At which pressure does the Grüneisen parameter of CuI (zinc blende) come to 1.122? The tolerance is 0.020. Runs are done with PET-OMAD-S in UPET. The choice is limited to 0, 0.5, 1 and 2 GPa. Runs at other settings are not possible.

The first run is at 0 GPa. It gives 1.246. An extreme setting was used for the first run. The value it gave was too high. The search can only move one way from there. 1 GPa came next. It gave 1.000. The last two points on a straight line give about 0.50 GPa for the target. The run goes to 0.5 GPa, the nearest option, and gives 1.133. The target was 1.122. This result is within the tolerance. No further runs are needed.